# Searching among crystals of space group R3m for a target minimum direct gap

Using GPAW with revPBE, we calculate the minimum direct gap of one candidate at a time until one of the 12 crystals of space group R3m comes within 0.060 eV of 0.489 eV.

Here are the candidates together with their known mean atomic mass.

```json
[
  {"candidate": "MgPbSeS", "mean atomic mass (u)": 85.63},
  {"candidate": "KNbS3", "mean atomic mass (u)": 45.64},
  {"candidate": "GaAlSb2", "mean atomic mass (u)": 85.06},
  {"candidate": "MgSnSeS", "mean atomic mass (u)": 63.51},
  {"candidate": "MgZnO2", "mean atomic mass (u)": 30.42},
  {"candidate": "MgPbTeSe", "mean atomic mass (u)": 109.52},
  {"candidate": "KNbO3", "mean atomic mass (u)": 36.00},
  {"candidate": "InAlSb2", "mean atomic mass (u)": 96.33},
  {"candidate": "AlInAsP", "mean atomic mass (u)": 61.92},
  {"candidate": "Cd2TeSe", "mean atomic mass (u)": 107.85},
  {"candidate": "MgGeSeS", "mean atomic mass (u)": 51.99},
  {"candidate": "Ga2AsP", "mean atomic mass (u)": 61.34}
]
```

Earlier results for crystals of space group R3m suggest a trend: a higher mean atomic mass usually comes with a smaller minimum direct gap. The choice of candidates follows this trend.

The first candidate is AlInAsP, and its minimum direct gap comes out as 1.021 eV.

That is too high, so we turn to a crystal with a higher mean atomic mass: GaAlSb2, with 85.06 u. It gives 0.164 eV.

Since we are below the target, we move to a lower mean atomic mass. The candidate is MgSnSeS (63.51 u), and it gives 0.758 eV.

After three runs, the search ends without a match. The results so far, together with the rule that guided the search, place the wanted crystal at a mean atomic mass between 63.51 u and 85.06 u, but none of the untried candidates falls in that range. The closest result was that of MgSnSeS, at 0.758 eV.